# Finding the thickness of a film with (010) faces that gives ZnGaAgSe3 (Cm) the wanted electron affinity

Here we search for the thickness of a film with (010) faces that gives ZnGaAgSe3 (Cm) an electron affinity of 3.289 eV, within 0.030 eV. Each run is a calculation with HSE06 in the unnamed plane-wave code. We can only run the calculations at the following settings: 4, 6, 8 and 10 Å. Values in between are not available.

The calculation at 8 Å comes first and gives 3.755 eV.

The result is too high, but a single run does not show which way to move. A second run at 4 Å gives 3.291 eV. This falls within the tolerance, so the search is finished.